**Which of the crystals of the WC type meets an elastic constant C13 target**

The search covers 8 crystals of the WC type. Sought: an elastic constant C13 of 140.2 GPa within 4.0 GPa, calculated with r2SCAN in the unnamed code, one candidate per run. Known formation energy per candidate, taken from previous calculations:

```
candidate  formation energy (eV/atom)
VN                              −1.36
NbN                             −1.33
CuIr                             0.13
MoC                             −0.22
TaN                             −1.33
WN                              −0.16
NbP                             −1.10
MoN                             −0.41
```

The choice of candidate relies on earlier results for crystals of the WC type, in which a higher formation energy mostly came with a higher elastic constant C13.

1. First candidate: VN, with an elastic constant C13 of 131.0 GPa.
2. Since the value is below the target, NbN follows, with its higher formation energy of −1.33 eV/atom. It gives 137.9 GPa.

This crystal meets the target within tolerance, found after two runs. End of search.